Among 13 crystals of space group P-4m2 that contain phosphorus, the task is to find one with an elastic constant C11 of 157 GPa, within 7 GPa. Candidates were run with PET-OMat-S in UPET 0.3.1, one by one.

Previous calculations already provide the mean nearest-neighbour distance for all candidates. They are collected in the table.

| candidate | mean nearest-neighbour distance (Å) |
|---|---|
| In4SbAsP2 | 2.65 |
| Ga2AsP | 2.43 |
| InBP2 | 2.18 |
| Li2FeCoP2 | 2.34 |
| B2SbP | 2.08 |
| GaAlP2 | 2.38 |
| In6Sb5P | 2.81 |
| AlInP2 | 2.44 |
| In4SbP2N | 2.49 |
| Li2CrCoP2 | 2.39 |
| B2PN | 1.74 |
| Ni2PBr | 2.25 |
| InB3P4 | 2.07 |

For crystals of space group P-4m2 that contain phosphorus, previous calculations suggest a simple rule: where the mean nearest-neighbour distance is larger, the elastic constant C11 is mostly lower. The next candidate is picked accordingly. The search begins with B2PN, which gives 475 GPa. Since the value is too high, the next candidate should have a larger mean nearest-neighbour distance. That is In4SbP2N, at 2.49 Å, and it yields 93 GPa. Below the target, so the search turns to a smaller mean nearest-neighbour distance. For Li2FeCoP2, with a mean nearest-neighbour distance of 2.34 Å, the result is 191 GPa. A straight-line estimate through the last two results lands at a mean nearest-neighbour distance of about 2.39 Å. Since Li2CrCoP2, at 2.39 Å, is closest among the rest, it was run next and gave 117 GPa. The result lies below the target. We therefore moved to a smaller mean nearest-neighbour distance and tried GaAlP2 (2.38 Å), which gives 152 GPa. That settles it. This crystal is the one looked for, after five runs in total.